Controlling the volume per atom of SiO2 (P3_221) by strain along [0001] under uniaxial stress

The question is at which strain along [0001] under uniaxial stress the volume per atom of SiO2 (P3_221) reaches 12.507 Å³, within 0.010 Å³. Calculations with BKS in LAMMPS 22 Jul 2025 answer it. Calculations are available only at -3.6, -2.4, -1.2 and 0 %, so the answer must be chosen from these settings.

A first calculation at -1.2 % yields 12.623 Å³. The value so far is too high. Since stretching a crystal usually gives it more volume, the next run uses -3.6 %, which gives 12.467 Å³. The target lies between the results at -3.6 % and -1.2 %, so the next run is at -2.4 %, between them. It gives 12.538 Å³. With 12.507 Å³ lying between the results for the adjacent settings -3.6 % and -2.4 %, and neither result within the tolerance, no setting qualifies. The result for -2.4 %, 12.538 Å³, is the closest. Linear interpolation suggests about -2.9 % as the setting that would reach the target.